# Target density in crystals of space group Imm2

The question is which of 12 crystals of space group Imm2 has a density of 5.98 g/cm³, within 0.30 g/cm³. The density is calculated with PBEsol in GPAW, one candidate after the other. The mean atomic mass is already known for each candidate:

| candidate | mean atomic mass (u) |
|---|---|
| Cu3Pt | 96 |
| Ga2InSb3 | 103 |
| Hf2Ta2WC5 | 96 |
| LiAgB2C2 | 27 |
| Nb2P2SeS | 60 |
| ZrSi2GeO8 | 29 |
| SrCaTi2O6 | 32 |
| Mg2Zn3Te5 | 88 |
| CuAuSn2 | 124 |
| SiGeC | 38 |
| YScInN3 | 48 |
| Ba3SrNi4O8 | 54 |

The search relies on a rule for crystals of space group Imm2. From earlier results, those with a higher mean atomic mass mostly show a higher density.

First we calculate Hf2Ta2WC5. The density is 14.21 g/cm³. Above the target, so we move to a lower mean atomic mass. ZrSi2GeO8 has 29 u and gives 5.04 g/cm³. A linear estimate from the last two results gives a mean atomic mass of about 36 u. The closest remaining candidate is SiGeC, at 38 u. The result is 4.39 g/cm³. The result for SiGeC does not follow the rule of thumb. So mean atomic mass does not explain everything. The search continues. We are below the target. Next is Ba3SrNi4O8, with a higher mean atomic mass of 54 u. Its result is 5.96 g/cm³. This crystal is the match. The search took four runs.